# NiCl2 (single layer): adjusting biaxial strain in its plane to reach a chosen mean nearest-neighbour distance

At which biaxial strain in its plane does NiCl2 (single layer) have a mean nearest-neighbour distance of 2.3654 Å, within 0.0020 Å? We answer this question with PBEsol calculations in the unnamed plane-wave code. Our runs are limited to the settings -1.2, 0, +1.2 and +2.4 %.

The first run, at 0 %, gives 2.3555 Å. The current value is too low, and stretching a crystal usually moves its atoms apart. The next setting is therefore +2.4 %. It returns 2.3775 Å. Drawing a straight line through the last two results, we place the target at about +1.1 %. At +1.2 %, the nearest setting we can use, the result is 2.3662 Å. Since the value is within the tolerance, the search ends.